**Selecting from crystals of space group P2/m by maximum zone-centre phonon frequency without LO shift**

The question is which of 14 crystals of space group P2/m reaches a maximum zone-centre phonon frequency without LO shift of 480 cm⁻¹, with a tolerance of 20 cm⁻¹. Candidates are calculated individually with SevenNet-l3i5 in SevenNet.

The mean nearest-neighbour distance of each candidate is known from earlier calculations and is listed below.

```
candidate   mean nearest-neighbour distance (Å)
CoNi4Ru3                                   2.53
YSc4GaN6                                   2.24
Co2NiRuSi8                                 2.32
MnCoNi2                                    2.50
CoNi2Pt                                    2.55
Si2GeSnO8                                  1.83
Hf2TiMoO8                                  2.04
HfV2MoN4                                   2.14
Hf2TiNbO8                                  2.04
Mg4HfSnO8                                  2.05
TiNbMo2                                    2.73
HfTiCr2N4                                  2.09
FeCo2Pt                                    2.59
Sc4S3O3                                    2.26
```

The candidates are crystals of space group P2/m. For such crystals of space group P2/m, earlier results link a larger mean nearest-neighbour distance with a lower maximum zone-centre phonon frequency without LO shift in most cases. The choice relies on this link.

1. For the first candidate, Mg4HfSnO8, the maximum zone-centre phonon frequency without LO shift comes out as 678 cm⁻¹.
2. Above target. Next is Co2NiRuSi8, chosen for its larger mean nearest-neighbour distance (2.32 Å), with the result 374 cm⁻¹.
3. Fitting a straight line to the last two points gives a target mean nearest-neighbour distance near 2.23 Å. YSc4GaN6, with 2.24 Å, is the nearest candidate left and gives 652 cm⁻¹.
4. Joining the two most recent results by a straight line indicates a mean nearest-neighbour distance of about 2.29 Å. Among those left, Sc4S3O3 (2.26 Å) lies nearest and gives 475 cm⁻¹.

This is within the tolerance. The search ends after four runs with this crystal.